For AlWMo2 (P2/m), the goal is a density of 10.92 g/cm³, with a tolerance of 0.02 g/cm³. The setting to vary is the biaxial strain in the (100) plane, and each run is an r2SCAN calculation in VASP. The available runs cover -1.6, -0.8, 0, +0.8 and +1.6 % and nothing in between.

The search opens at 0 %, where the result is 10.77 g/cm³. The value so far is too low. Since stretching a crystal usually lowers its density, the next setting to try is −0.8 %, which gives 10.88 g/cm³. The value moved toward the target without reaching it. Going further on, to −1.6 %, gives 10.98 g/cm³. No setting reaches the target of 10.92 g/cm³. It lies between the results for the neighbouring settings −1.6 % and −0.8 %, but neither is within the tolerance. The closer of the two is −0.8 %, with 10.88 g/cm³, and a straight line between the two results meets the target at about −1.12 %.

Here are all the runs from this search, in the order they were carried out.

```
strain (%)  density (g/cm³)
0                     10.77
−0.8                  10.88
−1.6                  10.98
```